Searching among films with (110) faces for a crystal with a chosen ionisation energy

Which of 13 films with (110) faces has an ionisation energy of 4.96 eV, to within 0.08 eV? The ionisation energy is calculated for one candidate after another with PBEsol in Quantum ESPRESSO. Each candidate's band gap, taken from earlier calculations, appears in the following table.

| candidate | crystal structure | film | band gap (eV) |
|---|---|---|---|
| SrCaPCl(110) | P4/mmm | 6.1 Å | 1.03 |
| Si3Sn(110) | C2/m | 3.9 Å, H-capped | 2.92 |
| GaSb(110) | zinc blende | 4.3 Å | 0.91 |
| AlCuSe2(110) | I-42d | 7.9 Å | 1.33 |
| La2YCu3O6(110) | C2/m | 10.8 Å | 2.27 |
| YScInN3(110) | I4mm | 9.4 Å | 0.87 |
| Pb2TeSe(110) | Pmc2_1 | 15.9 Å | 0.26 |
| ZrTiO4(110) | Pmc2_1 | 7.1 Å | 3.52 |
| GaAs(110) | – | 8 Å, As at the surface | 0.97 |
| LaTaN2O(110) | Fmmm | 8.4 Å | 1.13 |
| CsCl(110) | CsCl type | 11.5 Å | 4.50 |
| In5As3P2(110) | – | 11 Å, P at the surface | 0.64 |
| Mg4ZnO5(110) | C2/m | 8.5 Å | 1.78 |

Among films with (110) faces, a larger band gap has mostly gone with a higher ionisation energy in earlier results, and the choice here follows this.

For the first candidate, ZrTiO4(110), the ionisation energy comes out at 7.52 eV. Since the result is too high, Pb2TeSe(110) is chosen next for its smaller band gap of 0.26 eV, and it gives 4.51 eV. From the last two results, a straight line points to a band gap of about 0.75 eV. Closest to that is In5As3P2(110), with 0.64 eV, which gives 5.01 eV. Being within the tolerance, this crystal concludes the search.